**Tuning the in-plane stress of TaNb2C3 (Immm) by biaxial strain in the (001) plane**

This workflow looks for the biaxial strain in the (001) plane that brings the in-plane stress of TaNb2C3 (Immm) to 13.05 GPa, allowing a deviation of 1.00 GPa, and answers the question with LDA calculations in the unnamed code. The available settings are -2, -1, +1 and +2 %, and runs at any other setting are not possible.

The search begins at +1 %, where the calculation gives 6.70 GPa. The latest result is too low. The next setting is taken from the side indicated by the fact that more stretching needs more tensile stress, so the search proceeds to +2 %, where the value is 13.07 GPa. Since the result falls inside the tolerance, the search is complete after two runs.